**On the choice of biaxial strain in the (110) plane that gives SiO2 (I-4) a desired volume per atom**

The question here is at which biaxial strain in the (110) plane the volume per atom of SiO2 (I-4) reaches 16.712 Å³, within 0.040 Å³, and calculations with PET-OMAD-S in UPET are used to answer it. Only the settings -1.5, -0.75, 0, +0.75 and +1.5 % are open to calculation, which means that the value in question has to be located within this fixed set.

A first calculation at 0 % yields 16.267 Å³.

It is known that stretching a crystal usually gives it more volume. With the current value too low, this fixes the side on which the search must continue, and the run with +1.5 % returned 16.707 Å³. At +1.5 % the value of 16.707 Å³ is close enough to 16.712 Å³, and the search is complete after two runs.